Using PBEsol in VASP, we calculate the ionisation energy of 10 films that contain gallium one by one until one reaches 4.974 eV within 0.050 eV. The structures used here had been relaxed with PBE. The band gap of each candidate is known from earlier calculations:

| candidate | crystal structure | film | band gap (eV) |
|---|---|---|---|
| AlGa2In3As3P3(10-10) | P31m | 12.3 Å | 0.98 |
| Ga3AlAs4(010) | Cm | 8.1 Å | 1.38 |
| Al2Ga3P5(11-20) | R3m | 7.8 Å | 1.26 |
| Al2GaIn2As5(010) | Cm | 8.4 Å | 1.16 |
| AlGa2SbAs2(100) | I-4m2 | 4.2 Å | 1.01 |
| Ga2BiSb(110) | I-42d | 8.9 Å | 0.26 |
| Ga4Se5S(010) | – | 12 Å, S at the surface | 1.23 |
| Na2LiGaAs2(110) | Cmce | 13.9 Å | 0.68 |
| GaAlAs2(11-20) | R3m | 10.2 Å | 0.77 |
| GaBiO3(001) | C2/m | 20.7 Å | 1.78 |

For films that contain gallium, earlier results link a larger band gap mostly to a higher ionisation energy. The next candidate is chosen accordingly.

The first candidate is Ga3AlAs4(010), with an ionisation energy of 5.302 eV.

Above target. The next candidate, AlGa2SbAs2(100), has a smaller band gap of 1.01 eV and gives 5.004 eV.

With the target, 4.974 eV, met, this is the crystal sought. The search ends after two runs.